# Dependence of the density of Si5GeN8 (R-3m) on biaxial strain in the (0001) plane

The aim was to find the biaxial strain in the (0001) plane that brings the density of Si5GeN8 (R-3m) to 4.498 g/cm³, within 0.009 g/cm³. The calculations used SevenNet-0+D3(BJ) in SevenNet. Only the settings 0, +0.8, +1.6 and +2.4 % can be computed.

The starting point was +1.6 %, which gave 4.379 g/cm³. So far the result is too low. It is known that stretching a crystal usually lowers its density. The search therefore moves to +0.8 %. There the value is 4.436 g/cm³. The last two runs define a straight line that meets the target at roughly -0.07 %. The nearest setting we could use was 0 %, and it gave 4.494 g/cm³. This meets the tolerance. In total, the search required three runs.